### A target shear modulus among crystals of space group Immm

Among 11 crystals of space group Immm, the task is to identify a crystal whose shear modulus equals 130 GPa within 6 GPa. Each candidate in turn is calculated with PET-MAD-S 1.6 in UPET. Earlier calculations provide the mean nearest-neighbour distance of each candidate, and the table below summarises them.

```
candidate  mean nearest-neighbour distance (Å)
Sc3Al2N5                                2.1004
Ti3V2N5                                 2.0867
GaSb                                    2.8373
W3MoSi8                                 2.5866
Cd3Se2S                                 2.7682
SiGe2SnO8                               1.8424
WSiGe2O8                                1.8458
Cs3BrCl2                                3.4973
Nb2VC3                                  2.1650
AlMo3                                   2.6482
NbV2C3                                  2.1058
```

Earlier results suggest a useful rule for crystals of space group Immm: where the mean nearest-neighbour distance is larger, the shear modulus is mostly lower. The search followed this rule in choosing candidates. The first calculation is made for WSiGe2O8 and gives 141 GPa. The value exceeds the target, and the search therefore moves to a larger mean nearest-neighbour distance. For Ti3V2N5, with a mean nearest-neighbour distance of 2.0867 Å, the result is 131 GPa. Since this lies within the tolerance, the crystal in question is the one sought, and the search stops after two runs.